Required biaxial strain in its plane for a given band gap of GeSnSe2 (single layer)

For GeSnSe2 (single layer) I looked for the biaxial strain in its plane that gives a band gap of 1.02 eV, accepting a deviation of up to 0.02 eV. The calculations were done with rev-vdW-DF2 in Quantum ESPRESSO. My runs are limited to 0, +1.5, +3 and +4.5 %.

At 0 % the result is 0.83 eV. I began at one end of the available settings. The value was too low, so the only settings left to try were on one side, and I continued with +1.5 %. It gave 1.02 eV. That meets the target within tolerance. I ended the search after two runs.